# The biaxial strain in the (0001) plane needed for a target strain normal to the plane in SrTiNi2Bi2 (R3m)

Goal: find the biaxial strain in the (0001) plane that brings the strain normal to the plane of SrTiNi2Bi2 (R3m) to −0.817 %, give or take 0.200 %. Method: PBEsol, code: VASP. Runs are possible only at -1.6, -0.8, +0.8 and +1.6 %.

A first calculation at +1.6 % yields −1.645 %. Our last value was too low, and since a crystal that is stretched in a plane usually gets thinner across it, we know where to look next. The run at −0.8 % gives 0.938 %. The linear estimate from the two latest results is about +0.83 %. At +0.8 %, the nearest available setting, the result is −0.848 %. That is within the tolerance, so the search ends here.